Finding the pressure at which ScTaO4 (P-4m2) reaches a target lattice parameter a

Target: a lattice parameter a of 3.4978 Å ± 0.0010 Å for ScTaO4 (P-4m2). Runs with MACE-MPA-0 in MACE 0.3.16 vary the pressure until the target is met. Runs are possible only at 0, 1.5, 3 and 4.5 GPa.

Starting at 0 GPa, the calculation returns 3.5170 Å.

Because pressure usually shortens the lattice parameters, a value that is too high calls for a step toward 1.5 GPa. That run yields 3.5093 Å.

The change points the right way but falls short. We continue to 3 GPa and get 3.5020 Å.

The linear estimate from the last two runs is about 3.9 GPa. We run at 4.5 GPa, the closest available setting, and get 3.4949 Å.

The search ends without a match. The target of 3.4978 Å lies between the results for 3 GPa and 4.5 GPa, two neighbouring settings, yet both miss by more than the tolerance. 4.5 GPa comes closest and gives 3.4949 Å. Linear interpolation puts the target at about 3.9 GPa.

In order of execution, the runs are as follows.

```
pressure (GPa)   a (Å)
0               3.5170
1.5             3.5093
3               3.5020
4.5             3.4949
```